Problem: among 9 crystals of space group Cm, find one with a minimum optical phonon frequency within 1 cm⁻¹ of 54 cm⁻¹. Method: PET-MAD-S 1.6+D3(BJ), in UPET, calculating one candidate after another. From earlier calculations we already know the mean nearest-neighbour distance of every candidate. These values are collected in the following table.

| candidate | mean nearest-neighbour distance (Å) |
|---|---|
| SbAsTe2Se | 2.8484 |
| AsPN2F4 | 1.6100 |
| AlGa2In3Se3S3 | 2.4795 |
| Bi2Sb4Te7Se2 | 2.9569 |
| Al2GaBN4 | 1.7408 |
| Cd2SbPS6 | 2.2901 |
| Bi2Sb2Te3S3 | 2.8057 |
| Al2Ga3InSb6 | 2.6587 |
| Al4SbAs2P | 2.4333 |

We can be guided by a trend seen before in crystals of space group Cm: those with a larger mean nearest-neighbour distance mostly have a lower minimum optical phonon frequency. The first candidate is Al4SbAs2P, and its minimum optical phonon frequency comes out as 64 cm⁻¹. Since the value is too high, we look for a larger mean nearest-neighbour distance. Al2Ga3InSb6, at 2.6587 Å, gives 40 cm⁻¹. The linear estimate from the last two results is a mean nearest-neighbour distance of about 2.5272 Å. We take AlGa2In3Se3S3, whose mean nearest-neighbour distance of 2.4795 Å is nearest, and obtain 55 cm⁻¹. This crystal meets the requirement, and we stop here after three runs.